To find out which biaxial strain in the (010) plane gives TiGaSb (Fdd2) a density of 7.41 g/cm³, within 0.01 g/cm³, we carry out a series of LDA calculations in CP2K. Calculations are available only at the following settings: 0, +0.8, +1.6 and +2.4 %.

At 0 %, the first run gives 7.50 g/cm³. The value so far is too high. Since stretching a crystal usually lowers its density, the next setting to try is +1.6 %, which gives 7.32 g/cm³. Following a straight line through the previous two results leads to about +0.80 %, so the next run is at +0.8 %. It gives 7.41 g/cm³. The result lies within the tolerance of the target value, so no further runs are needed.

For reference, all of the runs discussed so far are collected in the following table in the order in which they were made.

| strain (%) | density (g/cm³) |
|---|---|
| 0 | 7.50 |
| 1.6 | 7.32 |
| 0.8 | 7.41 |